# Finding a target Debye temperature among crystals of space group I4mm

Here we have 13 crystals of space group I4mm. We want one whose Debye temperature is 492.46 K, give or take 20.00 K. The runs use PBEsol in the unnamed code, one candidate at a time. Earlier calculations give the mean nearest-neighbour distance of each candidate. The table below lists them.

```
candidate	mean nearest-neighbour distance (Å)
Ti3TaGe2	2.611
SrRhGe3	2.594
BaAuSi2Ge	2.699
Ta4CrRu3N4	2.093
Ta4Se3SN4	2.320
BaAl2AuGe	2.733
LaGa3Pt	2.618
BaSr2CaSb2O	2.794
MoSiGe	2.613
BaCuSn3	2.819
HfTaNbN3	2.173
HfTi2CN2	2.102
Th4SeS3O4	2.579
```

The mean nearest-neighbour distance helps us here. In earlier results for crystals of space group I4mm, crystals with a larger mean nearest-neighbour distance mostly had a lower Debye temperature.

1. The search begins with BaAuSi2Ge, which gives 295.84 K.
2. This is too low. So we pick a crystal with a smaller mean nearest-neighbour distance: Ta4Se3SN4, with 2.320 Å. It gives 345.26 K.
3. Too low. We need a smaller mean nearest-neighbour distance, so we take Ta4CrRu3N4 (2.093 Å). It gives 509.49 K.

It is within the tolerance, so the search ends with this crystal.